### Setting the Debye temperature of Ti2CoW (P4/mmm) by adjustment of share of Co replaced by Ni

The objective is a Debye temperature of 361.9 K for Ti2CoW (P4/mmm), to within 0.7 K, by adjusting the share of Co replaced by Ni. Each run is a PBEsol calculation in the unnamed code. Only the following settings can be evaluated: 0, 33.3, 66.7 and 100 %.

An initial run is made at 100 % and gives 348.5 K.
The opening run was placed at the end of the range and returned a value below the target. This leaves candidate settings on one side only. The run at 66.7 % follows and yields 351.1 K.
The previous step moved toward the target without reaching it. A run further on, at 0 %, yields 362.3 K.
This is within the tolerance of the target, and the search ends.
An interpolation between the runs places the exact value of 361.9 K at approximately 2.4 %.